At which biaxial strain in the (001) plane does Ba3ZrSn2O9 (P4/mmm) attain an electronic permittivity of 4.796, within a tolerance of 0.010? Calculations with PBE in VASP are used to answer this. Calculations are available only at the following settings: -1.2, 0, +1.2 and +2.4 %.

The search begins at +1.2 %, where the result is 4.918.
As the value is too high and its dependence on the setting is not yet known, the next run is made at +2.4 %, with the result 4.993.
A linear estimate based on the last two results places the target near -0.8 %. The run is made at the closest available setting, -1.2 %, and yields 4.795.
This value agrees with the target of 4.796 within the tolerance, so no further run is required.

The runs described above are listed below in the order in which they were performed.

```
strain (%)  electronic relative permittivity
1.2                                    4.918
2.4                                    4.993
-1.2                                   4.795
```